We determine the share of P replaced by N for which the mean nearest-neighbour distance of Ga5As2P3 (R3m) comes to 2.244 Å, within 0.020 Å, by a sequence of calculations with PBE in VASP. At settings other than 0, 33.3, 66.7, 83.3 and 100 %, no runs could be done.

The calculation at 66.7 % serves as a starting point and gives 2.173 Å. This value is too low. Since a single run does not indicate in which direction to proceed, a second run is made at 0 %. It gives 2.408 Å.

Drawing a straight line through the two most recent results gives an estimate of about 47 %. At the nearest available setting, 33.3 %, the value is 2.252 Å. With this value the tolerance is met, and the search is complete.